## Adjusting strain along [11-20] under uniaxial stress to reach a chosen volume per atom in Si3N4 (P6_3/m)

This workflow looks for the strain along [11-20] under uniaxial stress that brings the volume per atom of Si3N4 (P6_3/m) to 10.37 Å³, allowing a deviation of 0.01 Å³, and answers the question with PBEsol calculations in the unnamed plane-wave code. Runs are possible only at the following settings: -2.25, -1.5, -0.75 and 0 %.

The first run, at 0 %, gives 10.47 Å³. The latest result is too high. The next setting is taken from the side indicated by the fact that stretching a crystal usually gives it more volume, so the search proceeds to -0.75 %, where the value is 10.43 Å³.

Since the last change helped but fell short, the setting is pushed further to -2.25 %. The result there is 10.36 Å³. The result is within the tolerance, so the workflow accepts it and stops the search.

Each run mentioned above appears in the table below, listed in the order of execution.

| strain (%) | volume per atom (Å³) |
|---|---|
| 0 | 10.47 |
| -0.75 | 10.43 |
| -2.25 | 10.36 |